The minimum optical phonon frequency is to be 157.2 cm⁻¹, within 3.0 cm⁻¹, for one of 13 crystals of space group Imm2. Candidates are calculated singly with PBEsol, using GPAW.

For reference, earlier calculations provide the bulk modulus of every candidate:

| candidate | bulk modulus (GPa) |
|---|---|
| Si5Ge | 90 |
| Al2InSb2As | 55 |
| Si4GeSn | 78 |
| Al2GaAs3 | 72 |
| GaIn2BiSb2 | 44 |
| Al3Sb2As | 59 |
| AlGa2As3 | 71 |
| MnCd2S3 | 64 |
| TaNbAsP | 197 |
| Al3AsP2 | 82 |
| In5SbAs4 | 54 |
| BaSrBi | 27 |
| In3AsP2 | 64 |

In earlier results for crystals of space group Imm2, the bulk modulus and minimum optical phonon frequency mostly rise together, a higher bulk modulus going with a higher minimum optical phonon frequency. This shapes the choice.

The calculation for Al2GaAs3, taken first, gives 80.4 cm⁻¹. The result is too low, so a crystal with a higher bulk modulus comes next: Si5Ge, with a bulk modulus of 90 GPa. It gives 111.8 cm⁻¹. Since the value falls short of the target, we choose a higher bulk modulus: TaNbAsP (197 GPa), which gives 157.8 cm⁻¹. The result agrees with the target of 157.2 cm⁻¹ within the tolerance, so this is the crystal sought.